Finding the share of Ge replaced by C at which Si3Ge4Sn (Cm) reaches a chosen lattice parameter b

This part asks at which share of Ge replaced by C the lattice parameter b of Si3Ge4Sn (Cm) comes to 3.99 Å, with a tolerance of 0.01 Å. To answer this, calculations were run with PBE in CP2K 2026.2. Calculations can only be carried out at the following settings: 0, 6.25, 12.5 and 25 %.

The search starts at 25 %, where the result is 3.79 Å. Since the first result was too low and it came from the setting at the very end of the range, the search had to move in the only direction left. This led to 12.5 %, which gave 3.93 Å. From the last two runs, a straight line would reach the target near 7.1 %. Since the nearest available setting is 6.25 %, the next run uses it and gives 3.99 Å. The result is within the tolerance, so the search is complete after three runs.